**Finding a crystal with a given transverse speed of sound among crystals that contain ruthenium**

We want to find, among 11 crystals that contain ruthenium, one with a transverse speed of sound of 1.51 km/s, give or take 0.07 km/s. Candidates are calculated one after another with SevenNet-0 in SevenNet.

For every candidate, the mean atomic mass is known in advance and is listed below.

| candidate | structure | mean atomic mass (u) |
|---|---|---|
| Ba2NaRuO6 | Fm-3m | 49.5 |
| RuWO4 | I4_1md | 58.2 |
| PdRuSn8 | I-4c2 | 115.7 |
| Cu2AgRu | P3m1 | 84.0 |
| HfTaRu2O8 | C2/m | 57.5 |
| NbRuO4 | P2_1/c | 43.0 |
| Au4Ru | R-3m | 177.8 |
| Co2CuRu | C2/m | 70.6 |
| CoRuSiGe | P4mm | 65.2 |
| BaSrRu2O6 | Imm2 | 52.3 |
| AlAgRhRu | F-43m | 84.7 |

Earlier results for crystals that contain ruthenium show that those with a higher mean atomic mass mostly have a lower transverse speed of sound, which guides the choice.

The first candidate is Ba2NaRuO6, and its transverse speed of sound comes out as 2.50 km/s.

The result is too high. Choosing a higher mean atomic mass, we take PdRuSn8, whose mean atomic mass is 115.7 u, and get 1.15 km/s.

The last two results, taken on a straight line, reach the target at a mean atomic mass of approximately 98.0 u. The candidate closest to this value is AlAgRhRu (84.7 u), for which the result is 1.15 km/s.

This is below the target, so we move to a crystal with a lower mean atomic mass, namely CoRuSiGe (65.2 u), which gives 1.53 km/s.

This is the crystal in question, found after four runs.